For BP (zinc blende), at which share of B replaced by Al does the density come to 2.757 g/cm³ within 0.030 g/cm³? This is settled by PBE+D3(BJ) calculations in SIESTA. The set-up allows 0, 25, 50, 75 and 100 % only, so any answer has to come from one of these.

A first calculation at 100 % comes out at 2.348 g/cm³. Value too low on the first run, at the limit of the range. With only one side left to try, 75 % is the obvious next step. It returns 2.478 g/cm³.

By a linear estimate the target sits at about 21 %, so the next run is at the nearest available setting, 25 %. Result: 2.752 g/cm³. That is near enough to 2.757 g/cm³. Search finished after three runs.